Calculations with PBEsol+U in VASP 6.6.1 are used to find, among 11 crystals of four elements, one whose minimum direct gap equals 2.53 eV within 0.08 eV. One candidate is calculated at a time. The crystal structures were relaxed beforehand with r2SCAN.

The mean atomic mass, known for all candidates, is given in the table below.

```
candidate,structure,mean atomic mass (u)
ZrHfTi2O8,Pmm2,41.1
CaMnSbF,P4/nmm,58.9
TaVMoO8,Cm,41.4
ZrTi2Pb3O9,Pmm2,63.5
Li2MgSnS4,Pc,35.6
HfPbBi2O6,Pmm2,90.0
Ba2SrTi3O9,Cmmm,43.3
BaMnSbF,P4/nmm,83.3
Ba2TiSnO6,Fm-3m,53.7
ZnIn4P4S,R3m,68.1
Ti2GeSnO8,P3,34.6
```

The choice of candidate is guided by earlier results for crystals of four elements: where the mean atomic mass is higher, the minimum direct gap is mostly smaller.

The first calculation, for CaMnSbF, yields 0.95 eV. Since the result is below target, Li2MgSnS4 is chosen for its lower mean atomic mass of 35.6 u. It gives 2.52 eV. As the result falls within the tolerance, this crystal is the one the search was for.